Which strain along [0001] under uniaxial stress gives Ru (hcp) the electron mean free path at 300 K we want?

I want the electron mean free path at 300 K of Ru (hcp) to come to 9.32 nm, within 0.06 nm, and I search for the strain along [0001] under uniaxial stress that achieves this with PBEsol calculations in the unnamed plane-wave code. Runs are available at -2, -1, 0, +1 and +2 % and at no other setting.

Starting at 0 %, I obtain 9.05 nm. I am below the target and do not yet know in which direction to go. At −1 % I get 9.29 nm. That is within the tolerance, which ends the search.